This section looks for a shear modulus of 29.2 GPa, to within 2.0 GPa, among 14 crystals that contain phosphorus. The shear modulus of each candidate is computed separately with SevenNet-l3i5 in SevenNet. The following table gives each candidate with its volume per atom, taken from earlier calculations.

```
candidate,structure,volume per atom (Å³)
GaIn5Sb4AsP,Cm,32.39
Nb4BPO2,P-3m1,12.37
Y4PTe3,Pm-3m,27.83
ReMoP2,P-3m1,14.44
CdAuP3,C2/m,20.60
Au2AsPO8,C2,15.88
ZnGeSbP,I2_12_12_1,24.49
ZnPbPF,P4/nmm,18.17
V6AlP,Pm-3,12.95
YCd4PO4,P4/mmm,16.94
InPN2O,Cm,13.72
Lu3In2P5,C2/m,21.21
V2PtP2Br2,C2/m,19.59
PNO,I2_12_12_1,12.93
```

The choice is guided by earlier results for crystals that contain phosphorus, in which a larger volume per atom mostly coincides with a lower shear modulus.

1. A first calculation for GaIn5Sb4AsP gives 16.8 GPa.
2. This lies below the target. With its smaller volume per atom of 27.83 Å³, Y4PTe3 is calculated next and gives 23.4 GPa.
3. From a straight line through the two latest results, the target corresponds to a volume per atom of roughly 23.82 Å³. Among the remaining crystals, ZnGeSbP (24.49 Å³) is closest. Its result is 20.5 GPa.
4. Contrary to the rule of thumb, ZnGeSbP lies further from the target. The volume per atom alone does not decide the result, and the search goes on. Being below the target, this calls for a smaller volume per atom. Lu3In2P5, at 21.21 Å³, gives 30.6 GPa.

With a result inside the tolerance, this is the crystal sought, found after four runs.